Using GPAW 26.7.0 with PBEsol, the search determines the pressure at which the mean nearest-neighbour distance of ZrHf5N6 (P-6m2) equals 2.247 Å, within a tolerance of 0.002 Å. Runs are possible only at the following settings: 0, 4, 8 and 16 GPa.

The initial run is made at 0 GPa and returns 2.256 Å. The latest result is too high. The next setting is taken from the side indicated by the fact that pressure usually brings the atoms closer together, so the search proceeds to 8 GPa, where the value is 2.236 Å.

The linear estimate from the last two runs is about 3.6 GPa. Taking the nearest available setting, 4 GPa, the calculation gives 2.246 Å. This meets the target within the allowed tolerance, and the search ends with three runs in total.